Problem: for InAlN2 (P3m1), which biaxial strain in the (10-10) plane brings the density to 5.653 g/cm³ within 0.020 g/cm³? Each trial is a PBEsol calculation in Quantum ESPRESSO 7.5. Runs are possible only at -3.6, -2.4, -1.2 and 0 %.

We begin at 0 % and obtain 5.459 g/cm³. With the value too low and given that stretching a crystal usually lowers its density, the search moves to -1.2 %. Result: 5.539 g/cm³. A straight line through the last two runs reaches the target at about -2.9 %. The nearest available setting is -2.4 %, which gives 5.619 g/cm³. The last step pointed the right way but stopped short. At -3.6 %, further on, the result is 5.700 g/cm³. Between -3.6 % and -2.4 % the result passes 5.653 g/cm³, but no available setting lies within the tolerance. Best: -2.4 %, giving 5.619 g/cm³. A straight line through the two results gives about -2.9 % for 5.653 g/cm³.